## Tuning the lattice parameter c of BaSnSO2 (P4/mmm) by pressure

To find the pressure at which BaSnSO2 (P4/mmm) has a lattice parameter c of 4.8572 Å within 0.0100 Å, runs at several settings are calculated with PBE in VASP. Calculations are available only at 0, 2.5, 5 and 10 GPa.

Starting at 0 GPa, the result is 5.0572 Å. The value found up to this point is too high. Pressure usually shortens the lattice parameters, so the search moves to 2.5 GPa, where the result is 4.9939 Å. A straight line through the last two runs reaches the target at about 7.9 GPa. The nearest available setting is 10 GPa, which gives 4.8506 Å. The result is within the tolerance, and with that the search is complete after three runs.

The table below lists all of these runs in the order in which they were made.

| pressure (GPa) | c (Å) |
|---|---|
| 0 | 5.0572 |
| 2.5 | 4.9939 |
| 10 | 4.8506 |